**Tuning the in-plane stress of HfO2 (I4_1/amd) by biaxial strain in the (001) plane**

For HfO2 (I4_1/amd), the in-plane stress should reach -1.53 GPa, give or take 0.30 GPa. The setting varied is the biaxial strain in the (001) plane, and each run uses PBEsol in VASP. Runs are available only at the following settings: -1, -0.5, +0.5 and +1 %.

A first run at +0.5 % yields 1.50 GPa. So far the result is too high. It is known that more stretching needs more tensile stress, which points the search toward -1 %. That run gives -2.94 GPa. The last two runs, joined by a straight line, give an estimate of about -0.52 %. The next run therefore goes to -0.5 %, the nearest available setting, giving -1.48 GPa. This result is close enough to the target of -1.53 GPa, and the search stops after three runs.